# Tuning the in-plane stress of Si5Ge6Sn (P3m1) through the biaxial strain in the (0001) plane

We want to find the biaxial strain in the (0001) plane at which the in-plane stress of Si5Ge6Sn (P3m1) reaches -3.966 GPa, within 0.500 GPa. To answer this, we run PET-OMat-S calculations in UPET. The settings open to us are limited to -3, -1.5, +1.5 and +3 %, so only these can be considered.

Our starting point is -3 %. There the result is -5.096 GPa.
We know that more stretching needs more tensile stress. With the current value too low, this points to -1.5 % as the next setting, and the run there gives -2.496 GPa.
Between -3 % and -1.5 % there is no further setting to try, and the target of -3.966 GPa sits between their results without either one being close enough. We therefore report -3 %, whose result of -5.096 GPa is the closer one. If the value changed linearly between the two, the target would be reached at about -2.3 %.